Using PBEsol in VASP 6.6.1, we look for the biaxial strain in the (001) plane that brings the maximum atomic spin moment of Mn2Al3Co (P4/mmm) to 2.277 μB, within 0.007 μB. Now, runs can be done at -3, -1.5, 0, +1.5 and +3 %, but not at any other setting.

Our opening run at 0 % yields 2.247 μB. That is too low, and from a single run we can't tell which way to move, so the second run goes at +3 %. It gives 1.900 μB.

Wrong direction, so we turn around and try −3 %, which gives 2.282 μB. This lands close enough to 2.277 μB, so we are done after three runs. Between the runs, an interpolation puts the exact value of 2.277 μB at about −2.57 %.

Below, the runs we just went through are gathered into a single table, kept in the order they were done.

| strain (%) | max. spin moment of an atom (μB) |
|---|---|
| 0 | 2.247 |
| 3 | 1.900 |
| −3 | 2.282 |